Using LDA in the unnamed plane-wave code, we will search for the biaxial strain in the (10-10) plane at which the minimum optical phonon frequency of ZnCdTeSe (R3m) comes to 28 cm⁻¹, allowing a deviation of 1 cm⁻¹. Keep in mind that runs can only be done at the following settings: -2.4, -1.2, 0, +1.2 and +2.4 %.

As a first run, we take 0 %. This gives 34 cm⁻¹.

Since the result is too high and a single run cannot show the direction, we try -2.4 % next, which gives 28 cm⁻¹.

That is within the tolerance of the target, so the search is finished.